We seek a crystal among 11 crystals that contain lithium with a longitudinal speed of sound of 3.49 km/s, within 0.10 km/s. The longitudinal speed of sound is computed for one candidate at a time. The calculations use SevenNet-l3i5 in SevenNet.

We already know the mean atomic mass of every candidate. The table lists these values.

```
candidate                  mean atomic mass (u)
LiNbS3 (R-3)                              39.21
Li2NbAsO6 (R-3)                           27.77
CaLi2Mn3O8 (R-3m)                         24.77
CsLiTa2O6 (P4/mmm)                        59.77
NaLiCu2O4 (P-1)                           27.63
Li2ZnSiS4 (Pmn2_1)                        29.45
Li2SnTeO6 (R3)                            35.62
LiGaSe2 (Ima2)                            58.65
LiAlTe2 (R-3m)                            72.28
LiMgF3 (cubic perovskite)                 17.65
LiAg2AsO4 (I-42m)                         45.20
```

We limit the rule to crystals that contain lithium. For these, earlier results show that a higher mean atomic mass mostly means a lower longitudinal speed of sound. The next candidate is chosen accordingly.

The first calculation is for Li2NbAsO6. It yields 8.13 km/s. Too high. The next candidate needs a higher mean atomic mass. We take LiAlTe2, at 72.28 u. The result is 3.53 km/s. This crystal fits. The search is complete after two runs.